This search looked for a crystal among 9 crystals that contain manganese whose degree of spin polarisation near the Fermi level came to 41.82 % within 3.00 %, calculating each candidate in turn with TM in VASP 6.6.1. The mean nearest-neighbour distance of each candidate was known from earlier calculations and is listed in the table below.

| candidate | structure | mean nearest-neighbour distance (Å) |
|---|---|---|
| MnAl | CsCl type | 2.528 |
| MnZn2 | P4/mmm | 2.519 |
| MnSn2 | P4/mmm | 2.760 |
| MnAlNi2 | Heusler | 2.477 |
| MnCd2 | P4/mmm | 2.757 |
| MnAlCo2 | Heusler | 2.439 |
| MnAlCu2 | Heusler | 2.529 |
| MnTe | zinc blende | 2.721 |
| MnCo2Si | Heusler | 2.412 |

Since earlier results for crystals that contain manganese had mostly paired a larger mean nearest-neighbour distance with a lower degree of spin polarisation near the Fermi level, this relation was used to pick the next candidate. MnAlCo2 was calculated first and gave 86.00 %. This was too high, so a crystal with a larger mean nearest-neighbour distance came next: MnAlCu2, with 2.529 Å. It gave 1.07 %. The linear estimate from the last two results pointed to a mean nearest-neighbour distance of about 2.486 Å, and MnAlNi2, whose mean nearest-neighbour distance was 2.477 Å, came closest of the remaining crystals. It gave 39.32 %. After three runs, MnAlNi2 was found to meet the target of 41.82 %, with 39.32 %.